### Selecting among films with (110) faces that contain sulfur by minimum direct gap

The task is to find, among 11 films with (110) faces that contain sulfur, a crystal with a minimum direct gap of 1.469 eV. The tolerance is 0.050 eV. The calculations use PBEsol in GPAW, one candidate at a time. The table below gives the mean nearest-neighbour distance for each candidate. These values come from earlier calculations.

```
candidate          crystal structure                    film  mean nearest-neighbour distance (Å)
Hg2SeS(110)                        –   9 Å, S at the surface                                2.529
CaSO4(110)                     F-43m                   9.0 Å                                1.589
Ti3Sn3Se2S10(110)                  –  8 Å, Se at the surface                                2.403
CaYAsS(110)                   P4/mmm                  11.4 Å                                2.816
PbS(110)                   rock salt                   8.3 Å                                2.720
GaCuS2(110)                    I-42d                  11.3 Å                                2.255
HgS(110)                 zinc blende                  16.7 Å                                2.506
BaS(110)                   rock salt                   6.8 Å                                3.102
GeSnSeS(110)                  Pmc2_1                   5.8 Å                                2.465
CuBS2(110)                     I-42d                   7.0 Å                                1.967
ZnCu2GeSe2S2(110)             Pmn2_1                  10.0 Å                                2.267
```

Within films with (110) faces that contain sulfur, crystals with a larger mean nearest-neighbour distance mostly show a smaller minimum direct gap. This comes from earlier results. It guides which candidate we try. CaYAsS(110) is the first candidate. It gives a minimum direct gap of 0.264 eV. The value lies below the target. So the next candidate should have a smaller mean nearest-neighbour distance. We take Ti3Sn3Se2S10(110), whose mean nearest-neighbour distance is 2.403 Å. The result is 0.561 eV. The value is too low. We therefore choose a crystal with a smaller mean nearest-neighbour distance. That crystal is CuBS2(110), with 1.967 Å. It gives 1.468 eV. This crystal meets the target within the tolerance. No further candidates are needed.